This search went through 10 crystals that contain aluminium to find one with an effective electron mass of 0.52 mₑ, within 0.01 mₑ, with the effective electron mass obtained for each candidate in turn from RPBE calculations in VASP 6.6.1. Before these calculations, the structures were relaxed with PBE. The table below gives the band gap for each candidate, taken from calculations made earlier.

```
candidate  structure  band gap (eV)
AlIn2As2P       Imm2           0.47
AlInCdO4         R3m           1.06
AlGaInAs3       Imm2           0.40
AlGaIn2O6         R3           2.05
AlInO3           R3c           2.41
ScAlIn2N4         Cm           1.18
Al6AsP5         P31m           1.99
Al2Ga6P7N         Pm           0.83
AlPO4         P3_221           5.73
YSc2Al2N5        R3m           0.41
```

Previous results for crystals that contain aluminium pointed to a larger effective electron mass in those with a larger band gap, and this served as the guide for the search.

The search began with AlGaIn2O6. Its effective electron mass was calculated as 0.22 mₑ.

Because the last result was too low, AlPO4, with a larger band gap of 5.73 eV, was calculated next and gave 0.52 mₑ.

This time the target was met: AlPO4 gave 0.52 mₑ, after two runs in total.